You want to know which of 11 crystals that contain phosphorus comes to a shear modulus of 31 GPa, give or take 2 GPa. I work through them one at a time with MACE-MPA-0 in MACE.

From earlier calculations, the candidates have the following values of volume per atom.

| candidate | structure | volume per atom (Å³) |
|---|---|---|
| Al4SbAs2P | I-4 | 23.94 |
| InPO4 | Cmmm | 10.30 |
| BaCd2SbP | P3m1 | 29.72 |
| Al3As2P | Cmc2_1 | 22.60 |
| TaNb2P3 | P-3m1 | 15.09 |
| Nb2AsPO10 | P-4m2 | 13.34 |
| Sc3PO7 | R3m | 13.49 |
| LaNiBP | P4/nmm | 16.73 |
| Ga2SbP | P-4m2 | 24.96 |
| AlGa3In4P8 | P3m1 | 23.71 |
| NaScPBr | R3m | 24.16 |

The choice follows a trend from earlier results for crystals that contain phosphorus: a larger volume per atom mostly comes with a lower shear modulus.

TaNb2P3 goes first, at 82 GPa.

Since the result lies above the target, I pick BaCd2SbP, whose volume per atom is larger at 29.72 Å³. It gives 21 GPa.

That is too low, so I take a crystal with a smaller volume per atom next: Ga2SbP, whose volume per atom is 24.96 Å³. It gives 32 GPa.

It falls within the tolerance, so this crystal is the one, found after three runs.